Find the biaxial strain in the (001) plane at which CdO (rock salt) has a strain normal to the plane of -0.937 %, within 0.200 %. The runs use LAK in VASP 6.6.1. The available settings are limited to -1.6, -0.8, +0.8 and +1.6 %.

A first run at -1.6 % yields 1.808 %. The value is too high. We know that a crystal that is stretched in a plane usually gets thinner across it, so -0.8 % is the setting to try, and it yields 0.849 %. The last two runs, joined by a straight line, meet the target at about +0.69 %. At +0.8 %, the nearest setting, the result is -0.874 %. The result meets the target -0.937 % within the tolerance, so no further run is needed.